Tuning the birefringence of AlGaO3 (R3c) by varying the biaxial strain in the (0001) plane

The aim was a birefringence of -0.062 for AlGaO3 (R3c), within 0.002, by varying the biaxial strain in the (0001) plane. Calculations used r2SCAN in the unnamed code. Only 0, +1.2, +2.4 and +3.6 % are available as settings for the runs.

The run at +2.4 % gives -0.050. Since the result is too high, we tried +1.2 % to see the trend. It gives -0.038. A straight line through the last two runs reaches the target at about +3.6 %. The nearest available setting is +3.6 %, which gives -0.062. The target was -0.062, and this result is within the tolerance. The search ended after three runs.